A target band gap among crystals that contain phosphorus

This search goes through 9 crystals that contain phosphorus one at a time, calculating the band gap with HLE17 in VASP, until one reaches 2.74 eV within 0.10 eV. All structures were relaxed with r2SCAN before these calculations. Each candidate's mean atomic mass, already known, is given below.

| candidate | structure | mean atomic mass (u) |
|---|---|---|
| GaP | zinc blende | 50 |
| ZnSiP2 | P-4m2 | 39 |
| Al4AsP3 | Amm2 | 34 |
| AlInAsP | P3m1 | 62 |
| AlP | zinc blende | 29 |
| AlIn2As2P | Cm | 73 |
| InP | zinc blende | 73 |
| ZnPbP2 | P-4m2 | 84 |
| CdGe2SnP4 | I-4 | 63 |

Among earlier results for crystals that contain phosphorus, those with a higher mean atomic mass mostly have a smaller band gap, which guides the choice here.

1. We began with GaP, which gives 2.17 eV.
2. Since the value falls short, we chose ZnSiP2, with a lower mean atomic mass of 39 u, and obtained 1.41 eV.
3. With ZnSiP2 the result drifted away from the target, against expectation from the mean atomic mass. So the mean atomic mass is not all that counts, and we went on. Since the value falls short, we chose AlP, with a lower mean atomic mass of 29 u, and obtained 2.80 eV.

That identifies the crystal sought, and no further candidates are needed.